## Finding a crystal with a set density among crystals that contain lithium

Which of 11 crystals that contain lithium has a density of 6.28 g/cm³, within 0.20 g/cm³? The search answers this by calculating one candidate at a time with PBE in SIESTA.

The following table gives the mean atomic mass of each candidate, known beforehand.

\begin{tabular}{lrr}
\hline
candidate & structure & mean atomic mass (u) \\
\hline
Li4TiS4 & I-42m & 22.65 \\
LiTaO3 & R-3 & 47.18 \\
LiAu2Pt & P2/m & 148.99 \\
Li3Si & Cu3Au type & 12.23 \\
LiF & rock salt & 12.97 \\
Li3Pb & Fm-3m & 57.00 \\
KLiTa2O6 & Cmmm & 50.39 \\
Li2SiO3 & Cmc2\_1 & 14.99 \\
LiMg2Pt & Heusler & 62.66 \\
Ba2Ca2Li3MgZn4 & Pm & 55.12 \\
Li2AgSb & F-43m & 60.88 \\
\hline
\end{tabular}

Within crystals that contain lithium, the density is mostly higher where the mean atomic mass is higher. This rule from earlier results directs the search.

The first candidate is Li3Pb. Its density comes out as 4.99 g/cm³.

The target is higher than this. A higher mean atomic mass is needed. LiMg2Pt, with 62.66 u, yields 6.23 g/cm³.

This value is close enough to the target. No further crystal is checked.